The pressure that gives HgSe (P3_221) a chosen effective electron mass

For HgSe (P3_221), the effective electron mass depends on pressure. The aim is a value of 1.400 mₑ, within 0.020 mₑ. The calculations are done with rev-vdW-DF2 in VASP. The settings at which a calculation may be performed are restricted to 0, 0.5, 1 and 2 GPa.

The first result is 1.213 mₑ. It comes from the run at 0 GPa. An end setting was tried first, and the value was too low. The remaining settings all lie on one side of it. Next comes 1 GPa, which gives 1.468 mₑ. A linear estimate puts the target near 0.73 GPa. The nearest setting available is 0.5 GPa. There the result is 1.344 mₑ. Here the search stops without success. The results for 0.5 GPa and 1 GPa lie on either side of 1.400 mₑ. No setting sits between these two. Neither result falls within the tolerance. Of the two, 0.5 GPa is closer, giving 1.344 mₑ. A linear estimate places the target near 0.73 GPa.

Below is a summary of all runs. They follow the order in which they were carried out.

| pressure (GPa) | electron mass (mₑ) |
|---|---|
| 0 | 1.213 |
| 1 | 1.468 |
| 0.5 | 1.344 |